### Identification of a crystal with a given minimum direct gap among crystals that contain molybdenum

This entry searches 8 crystals that contain molybdenum for a minimum direct gap of 1.378 eV, allowing a deviation of 0.100 eV. Each candidate is calculated separately with G0W0@PBE in VASP. These calculations start from structures that had been relaxed with rVV10. The mean atomic mass is already known for each candidate and is listed below:

| candidate | structure | mean atomic mass (u) |
|---|---|---|
| MoO3 | P2_1/m | 35.99 |
| MoTe2 | P6_3/mmc | 117.05 |
| MoTeSe | P-3m1 | 100.84 |
| MoSe2 | P6_3/mmc | 84.63 |
| MoTe2 | R3m | 117.05 |
| WMoO6 | Pm | 46.97 |
| WMoTe4 | P-6m2 | 131.70 |
| Mo2Te3Se | P3m1 | 108.95 |

Among crystals that contain molybdenum, a higher mean atomic mass has generally gone together with a smaller minimum direct gap in earlier results, and the search makes use of this.

Starting with WMoO6, one obtains a minimum direct gap of 3.684 eV.

The value lies above the target. The search therefore turns to Mo2Te3Se, whose mean atomic mass of 108.95 u is higher, and obtains 1.031 eV.

A straight line through the last two results places the target at a mean atomic mass of about 100.84 u. Of the remaining candidates, MoTeSe comes nearest (100.84 u), and it gives 1.424 eV.

This value agrees with the target of 1.378 eV within the tolerance, so this crystal is the one sought.